Goal: find, among 14 crystals that contain nitrogen, a crystal whose minimum direct gap is within 0.2 eV of 3.2 eV. The minimum direct gap of each candidate is calculated separately with PBEsol in FLEUR MaX-R8.1. The geometries come from a prior relaxation with PBE.

The mean atomic mass of each candidate is already known and listed below.

| candidate | mean atomic mass (u) |
|---|---|
| Li6Br3N (I4/m) | 29.5 |
| CaMg2N2 (P-3m1) | 23.3 |
| Al3InN4 (P-43m) | 31.5 |
| Mg4ZrN4 (P-43m) | 27.2 |
| YScGaN3 (C2/c) | 40.9 |
| Ca2ZnN2 (I4/mmm) | 34.7 |
| AlB3N4 (P3m1) | 14.4 |
| AlN (rock salt) | 20.5 |
| YScGa2N4 (R3m) | 41.2 |
| Ge2N2O (Imm2) | 37.9 |
| Sc5Al2N7 (R-3m) | 26.9 |
| Si3N4 (Fd-3m) | 20.0 |
| GeSnN2 (Ima2) | 54.8 |
| Sc4In3N7 (R-3m) | 44.5 |

Earlier results for crystals that contain nitrogen show that those with a higher mean atomic mass mostly have a smaller minimum direct gap. This guides the choice of candidates.

1. The first candidate is Al3InN4, with a minimum direct gap of 2.4 eV.
2. That is too low, so a crystal with a lower mean atomic mass comes next: CaMg2N2, with a mean atomic mass of 23.3 u. It gives 2.0 eV.
3. Contrary to the rule of thumb, CaMg2N2 lies further from the target than the previous candidate. The mean atomic mass evidently does not decide the outcome alone, and the search goes on. Since the value is below the target, the next candidate has a lower mean atomic mass: AlB3N4 at 14.4 u, giving 4.8 eV.
4. A linear estimate from the last two results points to a mean atomic mass near 19.5 u. The closest remaining candidate is Si3N4, at 20.0 u, with 3.3 eV.

This crystal meets the target of 3.2 eV, and the search stops here.